## Finding a crystal with a wanted mean nearest-neighbour distance among crystals that contain mercury

Using SIESTA with PBEsol+D3(BJ), the mean nearest-neighbour distance is calculated for one candidate at a time, to find which of 12 crystals that contain mercury has a value of 2.5142 Å, within 0.0070 Å.

The mean atomic mass of each candidate is already known and is listed in the table below.

```
candidate   structure  mean atomic mass (u)
HgAl2Se4          I-4                  81.5
Zn3HgSe2S2       Pmm2                  77.3
Zn3Hg3Te5S       P3m1                 122.3
MgHg3Se2S2        R3m                 106.0
CdHg3S4           R3m                 105.3
ZnHgSe2           R3m                 106.0
Zn2HgTe2Se       P3m1                 110.9
Mg2Hg2Se3S       Fmm2                  89.8
Cd2Hg6SeS7         Cm                 108.2
Zn2HgTe2Se      I-4m2                 110.9
MgHgS2          P-4m2                  72.3
HgCdSe2         P-4m2                 117.7
```

For crystals that contain mercury, previous calculations suggest that a higher mean atomic mass usually goes together with a larger mean nearest-neighbour distance. The search made use of this trend.

For the first candidate, Zn2HgTe2Se (I-4m2), the calculated mean nearest-neighbour distance is 2.5879 Å. Since the result is above the target, a crystal with a lower mean atomic mass is chosen next. This is Mg2Hg2Se3S, whose mean atomic mass is 89.8 u, and it gives 2.5139 Å. This result is close enough to the target of 2.5142 Å, so the search ends with this crystal after two runs.